We searched for the biaxial strain in the (0001) plane that brings the volume per atom of Ge2Sb2Te5 (P-3m1) to 30.06 Å³ within 0.07 Å³, using rev-vdW-DF2 in VASP. The possible settings are -1.2, 0, +1.2 and +2.4 %, and no others.

The run at 0 % comes first and gives 30.18 Å³.

Because stretching a crystal usually gives it more volume, a result that is too high points to −1.2 %. That run gives 29.84 Å³.

Between the neighbouring settings −1.2 % and 0 % the result passes 30.06 Å³, but neither lies within tolerance. The best available is 0 %, giving 30.18 Å³. A linear estimate places the target at about −0.4 %.